Among 15 point defects in crystals that contain sulfur, we look for one with a change in volume per atom of 1.3 % ± 0.2 %. Candidates are calculated one by one with rVV10 in the unnamed plane-wave code.

From earlier calculations, the candidates have the following distances to the site's neighbours:

```
candidate   crystal structure                                                               defect  mean distance to neighbours (Å)
MoS2                 P6_3/mmc                                           Fe-doped, cell of 24 atoms                             2.36
MoTeS                     R3m                                                               25% As                             2.56
TiS2                CdI2 type                                           Se-doped, cell of 27 atoms                             2.59
Ga3InTeS3                P3m1                                           Pb-doped, cell of 32 atoms                             2.98
Sn2TeSeS2                  Cm                                           As-doped, cell of 24 atoms                             2.78
Sb2AsS2                  C2/m                                            I-doped, cell of 30 atoms                             3.00
ZrPtTeS3                 P3m1                                           Sb-doped, cell of 24 atoms                             2.79
GeS2                     Ibam  Al-doped, −2.4% biaxial strain in the (001) plane, cell of 36 atoms                             2.28
S                      P3_221                                           Li-doped, cell of 27 atoms                             2.52
InSbTe2S                  R3m                                           Se-doped, cell of 35 atoms                             2.85
Pt3SnSe4S4               P2/m                                                               25% Cl                             2.72
Mo4Te4Se3S               P3m1                                           Sb-doped, cell of 36 atoms                             2.81
GeS                      Pnma                                           Sn-doped, cell of 32 atoms                             2.69
VMoTe3S                  P3m1                                           As-doped, cell of 24 atoms                             2.48
Hf2PtS6                 P-3m1                                           As-doped, cell of 36 atoms                             2.68
```

The choice uses a trend from earlier results for point defects in crystals that contain sulfur: where the distance to the site's neighbours is larger, the change in volume per atom is mostly larger.

First candidate: Pt3SnSe4S4 with 25% Cl, with 3.3 %.

Since the value is too high, the next candidate has a smaller distance to the site's neighbours: As-doped VMoTe3S, with 2.48 Å. Result: -1.4 %.

A linear estimate puts the target at a distance to the site's neighbours of about 2.62 Å. Se-doped TiS2, at 2.59 Å, is the nearest remaining candidate and gives 0.8 %.

The value falls short of the target, so the choice moves to a larger distance to the site's neighbours. As-doped Hf2PtS6 (2.68 Å) gives -0.7 %.

Here the rule of thumb fails: As-doped Hf2PtS6 moved the result away from the target. Distance to the site's neighbours is not the whole story. The search goes on. Since the value is too low, the next candidate has a larger distance to the site's neighbours: Sn-doped GeS, with 2.69 Å. Result: 1.2 %.

This matches the target of 1.3 %, so this crystal is the one sought. The search ends after five runs.